For PtS (P4_2/mmc), we search for the pressure that gives a volume per atom of 17.43 Å³ within 0.08 Å³. The runs use PET-OMat-S in UPET 0.3.1. Calculations are available only at 0, 3, 6 and 12 GPa.

We start at 3 GPa. This gives 18.53 Å³.
The current result is too high. It is known that pressure lowers the volume per atom. The search therefore moves to 12 GPa, which gives 17.41 Å³.
The result lies within the tolerance. The search ends after two runs.
Interpolated, the setting for exactly 17.43 Å³ is about 11.84 GPa.